The goal is to find the share of Si replaced by Ge at which the density for PdSi (Pnma) comes to 9.4 g/cm³, within 0.1 g/cm³. I ran PBEsol calculations in VASP at several settings. Only 0, 25, 50, 75 and 100 % are available as settings for the runs, so intermediate values can't be checked directly.

First run: 25 %, giving 8.1 g/cm³.

That's too low, and from one run there's no telling which way to go, so the second run is at 0 %. It gives 7.7 g/cm³.

The value moved away from the target, so 50 %, on the other side, is next. The result is 8.6 g/cm³.

From the last two runs, a linear estimate gives about 94 %. The next run is at 100 %, the closest setting available, and it gives 9.4 g/cm³.

That's within the tolerance, so the search is done.